## Screening crystals that contain tantalum by effective electron mass

Among 12 crystals that contain tantalum, one with an effective electron mass of 0.8 mₑ, within 0.1 mₑ, is sought. Each candidate gets a separate SCAN calculation in VASP. Before these calculations, all structures had been relaxed with PBEsol. Earlier calculations give the band gap of each candidate:

```
candidate    structure  band gap (eV)
TaNbVSbO10          Pm           1.54
TaNbAl2O8           Cm           4.12
CaTa2SnO7         Imma           1.17
TaSbN2O           Fmmm           0.35
TaRuCN             R3m           0.37
YScTaNbO8           P2           4.14
NaLiTaNbO6          R3           3.61
Ba2ScTaO6         Pmm2           1.51
Ta2NbAsO10          Cm           2.70
CaTa4Sn3O14       R-3m           1.41
NaTa3O8           Pmmn           3.59
TaNbB2O8         I-4m2           3.43
```

Earlier results for crystals that contain tantalum show that a larger band gap mostly goes with a larger effective electron mass. This guides the choice. For TaNbVSbO10, the first candidate, the effective electron mass comes out as 1.5 mₑ. The value exceeds the target, which points to a smaller band gap. TaRuCN, with 0.37 eV, gives 0.6 mₑ. Since the result lies below the target, CaTa2SnO7 comes next, with a larger band gap of 1.17 eV. Its value is 0.8 mₑ. After three runs, CaTa2SnO7 gives 0.8 mₑ, meeting the target.